For Pb4Te2SeS (Pmm2), the biaxial strain in the (010) plane is sought at which the minimum direct gap equals 0.76 eV, within 0.01 eV. Calculations with r2SCAN, carried out in VASP, provide the answer. It should be understood that results can be obtained solely at -1.6, -0.8, 0, +0.8 and +1.6 %.

The first run, at 0 %, gives 0.70 eV. This is too low. Since a single run does not show in which direction to proceed, a second run is made at -1.6 %. It gives 0.58 eV. According to a straight line through the last two points, the target lies at about +0.80 %. Of the available settings, +0.8 % is nearest. It yields 0.74 eV. Since the last result approached the target without reaching it, the setting is moved further on, to +1.6 %, yielding 0.76 eV. This result agrees with the target of 0.76 eV within the tolerance, and the search ends after four runs.